Search over share of Ti replaced by Nb for TiB2 (P6/mmm). Target entropy at 298 K: 12.35 J/(K·mol of atoms) ± 0.40 J/(K·mol of atoms). Method PBEsol, program VASP 6.6.1. The available settings are 0, 33.3, 66.7 and 100 %, and no others can be run.

First run at 0 % gives 8.98 J/(K·mol of atoms). Starting at an end of the range gave a value that was too low. That leaves settings on one side only. The next run uses 66.7 % and gives 11.27 J/(K·mol of atoms).

The last two runs put the target at about 98 % on a straight line. The closest setting, 100 %, gives 13.04 J/(K·mol of atoms). The search ends without a match. The target of 12.35 J/(K·mol of atoms) falls between the results for 66.7 % and 100 %, two neighbouring settings, and both miss the tolerance. 100 % comes closest, with 13.04 J/(K·mol of atoms). Linear interpolation puts the target near 87 %.